This search concerns Sn (diamond): which strain along [110] under uniaxial stress brings its mean nearest-neighbour distance to 2.8195 Å, within 0.0009 Å? Each run is a calculation with r2SCAN in GPAW 26.7.0. The runs are restricted to the settings -2.4, -1.6, -0.8 and 0 %. Intermediate values cannot be computed.

At 0 %, the first calculation yields 2.8374 Å. The value obtained is too high. Physically, stretching a crystal usually moves its atoms apart. The search accordingly proceeds to −1.6 %, with a result of 2.8247 Å. Drawing a straight line through the last two results places the target at about −2.26 %. The run is made at −2.4 %, the nearest setting, and gives 2.8194 Å. This agrees with the target of 2.8195 Å within the tolerance. The search stops.